A wanted band gap and where to find it among crystals of space group P-4m2

The question is which of 10 crystals of space group P-4m2 has a band gap of 2.829 eV within 0.100 eV. To answer it, we calculate the band gap with SCAN in VASP 6.6.1, taking the candidates one by one. The crystal structures used here had been relaxed beforehand with r2SCAN.

To steer the search we use the mean atomic mass, which is already known for every candidate, as shown in the table below.

| candidate | mean atomic mass (u) |
|---|---|
| ScGa5N6 | 39.8 |
| ZnGeP2 | 50.0 |
| HfGeO4 | 52.5 |
| Hf3VO8 | 59.5 |
| ZnSnSb2 | 106.9 |
| ZrTiS4 | 44.6 |
| ZrTiSe4 | 75.8 |
| Ca3Hf3Cd2C2 | 90.5 |
| ZrTiO4 | 33.8 |
| ZrHf3O8 | 62.9 |

Our choice is guided by earlier results for crystals of space group P-4m2, in which a higher mean atomic mass mostly went along with a smaller band gap.

1. The first candidate is ZrTiSe4, and the calculation gives a band gap of 0.255 eV.
2. Since the value is too low, the search turns to a lower mean atomic mass, choosing ZrTiO4 (33.8 u). It gives 2.811 eV.

This crystal thus meets the target of 2.829 eV within the tolerance, and the search is complete after two runs.